Screening crystals that contain selenium for a given value of band gap

The band gap of 10 crystals that contain selenium is calculated one by one with r2SCAN in the unnamed plane-wave code until one comes within 0.10 eV of 0.45 eV. The mean atomic mass of each candidate is already known and is listed below.

```
candidate               mean atomic mass (u)
Sn3Se (Fm-3m)                            109
Ca2SeO (P4/mmm)                           44
Ba2SeS (R-3m)                             96
InSe (P2_13)                              97
BeSe (Cm)                                 44
WSeS (P-3m1)                              98
IrSe (rock salt)                         136
In2Se3 (C2/m)                             93
GaCuSe2 (chalcopyrite)                    73
ZrTeSe (P4/nmm)                           99
```

Since earlier results for crystals that contain selenium show that those with a higher mean atomic mass mostly have a smaller band gap, the mean atomic mass of each candidate offered a guide to where its band gap would lie. Starting with GaCuSe2, the calculation gives 0.57 eV. With the value too high, a candidate with a higher mean atomic mass follows. In2Se3, whose mean atomic mass is 93 u, gives 0.52 eV. The search ends here, as this crystal is the one that was looked for.